Among 12 crystals that contain mercury, we look for a volume per atom of 25.93 Å³ within 0.80 Å³, running MACE-MPA-0 calculations in MACE for one candidate at a time. The following table gives the known mean atomic mass for each candidate.

\begin{tabular}{lr}
\hline
candidate & mean atomic mass (u) \\
\hline
Cd3HgSe4 (R-3m) & 106.7 \\
Cd5HgS6 (P3m1) & 79.6 \\
HgCdTe2 (R3m) & 142.1 \\
Ba2HgB2O6 (R-3m) & 53.9 \\
Zn2Hg2SeS3 (Pm) & 88.4 \\
Y4InAgHg2 (R-3m) & 122.4 \\
Hg4Te2SeS (Pm) & 146.1 \\
MgHg3O4 (Amm2) & 86.3 \\
Cd4Hg2Se3S3 (P-3m1) & 98.7 \\
Zn2HgO3 (R-3m) & 63.2 \\
Hg2Ru2O7 (Fd-3m) & 65.0 \\
MnAl9HgMo (P-6m2) & 49.5 \\
\hline
\end{tabular}

The search relies on earlier results for crystals that contain mercury, in which a higher mean atomic mass mostly comes with a larger volume per atom.

The first candidate is Hg2Ru2O7, and its volume per atom comes out at 12.68 Å³. To bring the value up, we take Cd3HgSe4, a crystal with a higher mean atomic mass of 106.7 u. The result is 23.96 Å³. A linear estimate from the last two results suggests a mean atomic mass of roughly 114.0 u. The closest remaining candidate is Y4InAgHg2, with 122.4 u, whose calculation yielded 25.71 Å³. After three runs, Y4InAgHg2 gives 25.71 Å³ and meets the target.